We wish to determine the biaxial strain in the (0001) plane that brings the density of SnSeS (P6_3mc) to 5.063 g/cm³, to within 0.009 g/cm³. The calculations are made in CP2K with PBE+D3. The calculations can be carried out only at the following settings: -1.5, -0.75, 0, +0.75 and +1.5 %.

We begin at 0 % and obtain 5.039 g/cm³. Our result is too low, and we use what is known to decide the next step. As stretching a crystal usually lowers its density, the appropriate setting is -1.5 %. With it we obtain 5.132 g/cm³. The target lies between the results at -1.5 % and 0 %, so we next try -0.75 %, which lies between them. It gives 5.085 g/cm³. The results for -0.75 % and 0 % bracket the target of 5.063 g/cm³, and there is no setting between them. Neither result lies within the tolerance. The best we can report is -0.75 %, which gives 5.085 g/cm³, together with a linear estimate of about -0.39 % for the setting that would meet the target.